# Reaching a set effective hole mass in ZnGeN2 (Pna2_1) by changing the biaxial strain in the (001) plane

Target: an effective hole mass of 0.495 mₑ for ZnGeN2 (Pna2_1), with a tolerance of 0.003 mₑ. We vary the biaxial strain in the (001) plane and calculate each case with revPBE in SIESTA. The atoms sit where a prior PBEsol relaxation put them. The available runs are at -3, -1.5, 0, +1.5 and +3 % only.

Starting from 0 %, we obtain 0.484 mₑ.

Too low, and with a single point the direction is unclear. A second run at -1.5 % gives 0.495 mₑ. That is within the tolerance, so the search stops here.